### Finding a crystal with a given maximum zone-centre phonon frequency without LO shift among crystals of space group P3m1

Of 9 crystals of space group P3m1, one was sought with a maximum zone-centre phonon frequency without LO shift of 253.4 cm⁻¹, within 30.0 cm⁻¹. The maximum zone-centre phonon frequency without LO shift was calculated candidate by candidate, using LDA in VASP 6.6.1. Candidates, with their mean atomic mass already known:

```
candidate	mean atomic mass (u)
ZrSi7C8	24
Al2GaSbP2	51
HfSi7C8	29
MgZn2Se3	65
Cd2TeS	96
Mg3ZnSe4	57
Cd3TeS2	88
Ga3SbAsP	73
TiSi7C8	21
```

The next candidate was chosen using earlier results for crystals of space group P3m1, in which a higher mean atomic mass mostly came with a lower maximum zone-centre phonon frequency without LO shift.

Run 1 was on ZrSi7C8. The maximum zone-centre phonon frequency without LO shift came to 919.8 cm⁻¹.

To bring the value down toward the target, a higher mean atomic mass was tried: Cd3TeS2, at 88 u, which gave 297.4 cm⁻¹.

The last two results, joined by a straight line, placed the target near a mean atomic mass of 93 u. The nearest candidate left, Cd2TeS at 96 u, was run next and gave 269.6 cm⁻¹.

That matched the target of 253.4 cm⁻¹ within the tolerance, and the search among crystals stopped here.